### Adjusting the biaxial strain in the (001) plane to set the volume per atom of Si2CN4 (Aea2)

Using GFN1-xTB in tblite, we seek the biaxial strain in the (001) plane for which the volume per atom of Si2CN4 (Aea2) comes to 14.725 Å³, allowing a tolerance of 0.030 Å³. Runs were possible at 0, +1.2, +2.4 and +3.6 % and at no other settings, which limits the question to these points.

At 0 %, the initial run gives 14.319 Å³. The value so far was too low. Because stretching a crystal usually gives it more volume, the next run used +2.4 %, which gave 14.738 Å³. The value is therefore acceptable, and the search concludes after two runs in total.